Which of 14 crystals of space group P-3m1 that contain carbon has a density of 3.08 g/cm³, within 0.40 g/cm³? Runs with PET-OMat-S in UPET test one candidate at a time. The mean atomic mass is already known for each candidate:

\begin{tabular}{lr}
\hline
candidate & mean atomic mass (u) \\
\hline
Hf3CN2 & 95.9 \\
Na2PdC2 & 35.3 \\
Zr2TiC3 & 44.4 \\
Hf3Nb3Al6C10 & 49.8 \\
Zr4Al2CN & 55.6 \\
Hf3V3Al6C10 & 44.1 \\
Zr5VC4 & 55.5 \\
Si5C & 25.4 \\
LiCuB2C2 & 19.4 \\
Mn9Cu3C2N & 48.2 \\
Ta5AlC6 & 83.6 \\
K4PdPtC4 & 50.6 \\
Hf3Ta3Al6C10 & 61.8 \\
TiTaNbC3 & 59.6 \\
\hline
\end{tabular}

Among crystals of space group P-3m1 that contain carbon, a higher mean atomic mass mostly goes with a higher density, according to earlier results. We use this to choose the next candidate.

1. The first candidate, Mn9Cu3C2N, gives 7.08 g/cm³.
2. The last result is too high, so the search moves to a lower mean atomic mass. Si5C (25.4 u) gives 2.33 g/cm³.
3. A linear estimate places the target near a mean atomic mass of 29.0 u. The next candidate is Na2PdC2 (35.3 u), the closest of those remaining, with a result of 3.16 g/cm³.

The result is within the tolerance. This crystal is the answer. The search took three runs.